### A search among crystals that contain titanium for a prescribed formation energy

The question addressed is which of 12 crystals that contain titanium reaches a formation energy of −0.50 eV/atom, within 0.10 eV/atom. The formation energy is obtained candidate by candidate from SevenNet-0 calculations in SevenNet. The mean nearest-neighbour distance of each candidate is known from earlier calculations and is listed below.

| candidate | mean nearest-neighbour distance (Å) |
|---|---|
| TiNiSiGe (Pm) | 2.453 |
| TiAg3 (Cu3Au type) | 2.922 |
| Ti2CN (Pmmn) | 2.128 |
| Sr2HfTiO6 (Fm-3m) | 2.159 |
| TiMo2CN2 (P-6m2) | 2.177 |
| Ti3Cu2 (I4/mmm) | 2.663 |
| ZrTi2GeO8 (I-4m2) | 1.852 |
| Ti3MoSi8 (Amm2) | 2.498 |
| TiNbC (P3m1) | 2.139 |
| ZrTi3O8 (Pm) | 1.876 |
| YTiAl2O6 (P-3m1) | 1.933 |
| TiTaCo2Rh2Ru2 (Pmmm) | 2.665 |

In earlier results for crystals that contain titanium, the crystals with a larger mean nearest-neighbour distance mostly also have a higher formation energy. The search makes use of this.

1. The first candidate is TiAg3, with a calculated formation energy of 0.08 eV/atom.
2. This is too high, so a crystal with a smaller mean nearest-neighbour distance is taken next. The choice is TiTaCo2Rh2Ru2, with a mean nearest-neighbour distance of 2.665 Å, and it gives −0.35 eV/atom.
3. According to a linear estimate based on the last two results, the target corresponds to a mean nearest-neighbour distance of about 2.575 Å. Ti3MoSi8, at 2.498 Å, is the closest candidate remaining and gives −0.54 eV/atom.

It is thus the crystal that was sought, and the search ends here.